**Which share of O replaced by H brings BaTiO3 (Amm2) to the wanted distance to the site's neighbours**

Here is how I looked for the share of O replaced by H that brings the distance to the site's neighbours of BaTiO3 (Amm2) to 2.114 Å, within 0.005 Å. All runs used PBEsol in Quantum ESPRESSO. Keep in mind that the calculations can only be done at 0, 5.56, 8.33 and 16.67 %.

First I tried 5.56 % and got 2.102 Å.

Since the value was too low and a single run gives no direction, I tried 0 % next and got 1.985 Å.

That went the wrong way, so I tried 8.33 %, on the other side. It gave 2.114 Å.

With that, the target of 2.114 Å is met within the tolerance, and the search is done.